**Finding the strain along [110] under uniaxial stress that gives Li2AlRh (F-43m) a chosen volume per atom**

At which strain along [110] under uniaxial stress does the volume per atom of Li2AlRh (F-43m) come to 13.84 Å³, within 0.01 Å³? We answer this with MACE-MPA-0 calculations in MACE. Only the following settings can be computed: 0, +1.2, +2.4 and +3.6 %.

At 0 %, the first run yields 13.58 Å³. The value so far is too low. We know that stretching a crystal usually gives it more volume. The next setting is therefore +2.4 %. It gives 13.75 Å³.

From the last two runs, a straight line gives about +3.7 %. We take +3.6 %, the nearest setting. It returns 13.85 Å³. This is within the tolerance. The search ends.

All runs from the steps above are collected below in the order in which they were made.

\begin{tabular}{lr}
\hline
strain (\%) & volume per atom (Å³) \\
\hline
0 & 13.58 \\
2.4 & 13.75 \\
3.6 & 13.85 \\
\hline
\end{tabular}